# Which of the palladium-doped crystals has the wanted change in volume per atom

Question: which of the 11 palladium-doped crystals reaches a change in volume per atom of -0.44 %, within 0.06 %? It is answered by calculating one candidate at a time with HSE06 in the unnamed code.

Given data: the distance to the site's neighbours of every candidate, taken from earlier calculations.

| candidate | crystal structure | defect | mean distance to neighbours (Å) |
|---|---|---|---|
| HfSiO4 | I4_1/amd | Pd-doped, cell of 48 atoms | 1.8572 |
| AlCu | C2/m | Pd-doped, cell of 30 atoms | 2.6295 |
| Cu3Au | Cu3Au type | Pd-doped, cell of 32 atoms | 2.6402 |
| PtS | P4_2/mmc | Pd-doped, cell of 32 atoms | 2.3266 |
| CuPN2 | I-42d | Pd-doped, cell of 64 atoms | 2.1983 |
| Cu3Pt | Cu3Au type | Pd-doped, cell of 32 atoms | 2.6280 |
| Ti | hcp | Pd-doped, cell of 36 atoms | 2.8901 |
| Ti3Au | Pm-3n | Pd-doped, cell of 64 atoms | 2.8194 |
| RuO2 | P4_2/mnm | Pd-doped, cell of 24 atoms | 1.9941 |
| MnPt3 | Cu3Au type | Pd-doped, cell of 32 atoms | 2.7689 |
| Si2N2O | Cmc2_1 | Pd-doped, cell of 60 atoms | 1.9493 |

Earlier results for palladium-doped crystals show that those with a larger distance to the site's neighbours mostly have a smaller change in volume per atom. This guides the choice of the next candidate.

For Pd-doped MnPt3, the first candidate, the calculation gives 0.01 %.

Above the target: a larger distance to the site's neighbours is needed, and Pd-doped Ti, at 2.8901 Å, gives -0.60 %.

By a linear estimate from the last two results, the target lies at a distance to the site's neighbours near 2.8583 Å. Closest among the rest is Pd-doped Ti3Au, at 2.8194 Å, which gives -0.16 %.

Final answer: not found. The search aimed at -0.44 % and was guided by a rule which, with the results in hand, puts the required distance to the site's neighbours between 2.8194 Å and 2.8901 Å. Every untried candidate lies outside this range. Over the three runs, the closest result was -0.60 %, for Pd-doped Ti.